Among 13 crystals that contain zinc, one with a band gap of 1.61 eV is wanted, to within 0.10 eV. The band gap is obtained for each candidate in turn with PBE, using Quantum ESPRESSO. The following table lists the formation energy of the candidates, drawn from calculations carried out earlier.

| candidate | formation energy (eV/atom) |
|---|---|
| MgZnO2 (P-6m2) | -2.0049 |
| NbVZnCdO7 (P1) | -2.0787 |
| MgZnGa4N4F4 (F-43m) | -1.0049 |
| ZnS (P3m1) | -0.8302 |
| KYZn6P5 (I4mm) | -0.3451 |
| Mn3Zn4Cu (Im-3m) | 0.0242 |
| Zn2SeS (P3m1) | -0.7438 |
| Ti2ZnPt (P4mm) | -0.5413 |
| ZnPd (P4/mmm) | -0.5557 |
| Zn11Cd (Pmm2) | 0.0403 |
| Zn4HgTeSe4 (Imm2) | -0.5350 |
| Cs2ZnCdBr3Cl3 (P3m1) | -1.4383 |
| Li2ZnSiGeO6 (P2) | -2.0505 |

For crystals that contain zinc, previous results indicate that the formation energy and the band gap tend to move in opposite directions, a higher formation energy mostly accompanying a smaller band gap. The next candidate is chosen with this in mind. For ZnS, the first candidate, the band gap comes out at 2.01 eV. Since the result exceeds the target, ZnPd is chosen next for its higher formation energy of -0.5557 eV/atom. Its value is 0.00 eV. Joining the last two results by a straight line gives a formation energy of about -0.7756 eV/atom for the target. Zn2SeS, with -0.7438 eV/atom, is the closest of those remaining and gives 1.39 eV. The search ends here without a result. By the rule applied and the data gathered, the formation energy of the wanted crystal ought to lie between -0.8302 eV/atom and -0.7438 eV/atom. No remaining candidate has a value in this window. The closest approach was 1.39 eV, for Zn2SeS.